The question is which biaxial strain in the (001) plane brings the band gap of SnPbSeS (Pm) to 1.580 eV, within 0.020 eV. Each run uses B3PW91 in PySCF 2.15.1. Structures were relaxed beforehand with rev-vdW-DF2. Only the settings -3, -2, -1 and 0 % are available for runs.

The search starts at −3 % and gets 1.089 eV. The first run used the extreme setting and gave a value that is too low, so only settings on one side remain. The next is −2 %, which gives 1.325 eV.

A straight line through the last two runs reaches the target at about −0.9 %. The nearest available setting, −1 %, gives 1.508 eV. Not far enough yet. Continuing to 0 % gives 1.571 eV. That is close enough to 1.580 eV, within tolerance, so no further run is made.